Search for the biaxial strain in the (001) plane that gives WMoO6 (Amm2) a target in-plane stress

At which biaxial strain in the (001) plane does WMoO6 (Amm2) have an in-plane stress of -2.5 GPa? A deviation of up to 0.5 GPa is accepted. The search uses CHGNet 0.3.0 calculations run in the chgnet package. Calculations can be performed at -2, -1, +1 and +2 % and at no other setting.

The search starts at +2 %. The result is 5.2 GPa.

The last result was too high. It follows from physics that more stretching needs more tensile stress. The search accordingly proceeds to +1 %. The run gives 2.4 GPa.

A linear estimate from the last two runs gives about -0.8 %. The closest setting available is -1 %. The run there gives -2.4 GPa.

This matches the target of -2.5 GPa closely enough. The search ends.